For Al2SbAs (F-43m), we vary the biaxial strain in the (001) plane and calculate the mean nearest-neighbour distance with MACE-MPA-0 in MACE until it meets 2.5320 Å, within 0.0005 Å. Our setup supports runs at -1.5, -1, -0.5 and 0 % only.

The search begins at 0 %, with a result of 2.5355 Å. The current result is too high, and stretching a crystal usually moves its atoms apart. The next run therefore uses -1 % and yields 2.5285 Å. A linear estimate from the last two runs puts the target near -0.50 %. We run at -0.5 %, the closest available setting, and obtain 2.5319 Å. The target of 2.5320 Å is met within the tolerance, so no further run is needed.